A crystal with an elastic constant C44 of 45 GPa (tolerance 1 GPa) is sought among 12 crystals that contain copper. Each candidate is calculated in turn, using EAM in LAMMPS.

Values of volume per atom for the candidates are known from earlier calculations and are given in the following table.

```
candidate	structure	volume per atom (Å³)
AlCoCu2	R3m	12.794
Ta2Al5Cu	P4/mmm	16.092
CoNiCu2	P3m1	11.523
Cu4Pt	R-3m	12.246
Cu6Au	R-3m	12.833
Al9CuAg2	P4/mmm	16.320
CoNiCu3Pt	P3m1	11.920
Co2NiCu	P-6m2	11.266
CoCu2Pt	R3m	12.328
Al5Cu	R-3c	15.990
Co10NiCu	P3m1	11.169
Al7Co2Ni2Cu4	P3m1	15.115
```

Among crystals that contain copper, earlier results indicate that a larger volume per atom mostly goes with a lower elastic constant C44. The choice of candidates was guided by this.

For Ta2Al5Cu, taken first, the elastic constant C44 is found to be 38 GPa.

Below target, hence a candidate with a smaller volume per atom: Al5Cu (volume per atom 15.990 Å³) gives 27 GPa.

Contrary to expectation, Al5Cu lies further from the target. So the volume per atom alone does not decide the outcome, and the search goes on. Since the result is too low, Cu6Au follows, its volume per atom being smaller at 12.833 Å³. It gives 27 GPa.

Since the result is too low, Co10NiCu follows, its volume per atom being smaller at 11.169 Å³. It gives 61 GPa.

By the linear estimate, the volume per atom should be about 11.952 Å³. Nearest among the remaining crystals: CoNiCu3Pt, 11.920 Å³, giving 45 GPa.

This matches the target within the tolerance, and the search ends with this crystal.